Search over share of Ga replaced by Al for a set band gap in Ga4In2As3P3 (Cm)

Runs with PBE0 in VASP are used to pin down the share of Ga replaced by Al at which the band gap of Ga4In2As3P3 (Cm) equals 1.828 eV, to within 0.030 eV. Before these calculations, all structures were relaxed with r2SCAN. Only 0, 12.5, 62.5, 75 and 100 % are on offer as run settings.

The first run, at 75 %, gives 2.324 eV. As the value is too high and a single run gives no direction, the next run is at 12.5 %. It comes out at 1.883 eV. The last two runs, joined by a straight line, point to roughly 5 %. Running at 0 %, the nearest available, gives 1.744 eV. No setting hits the target. 0 % and 12.5 % are neighbours and 1.828 eV lies between their results, but neither is within the tolerance. Closest is 12.5 % at 1.883 eV. A straight line between the two reaches 1.828 eV at about 8 %.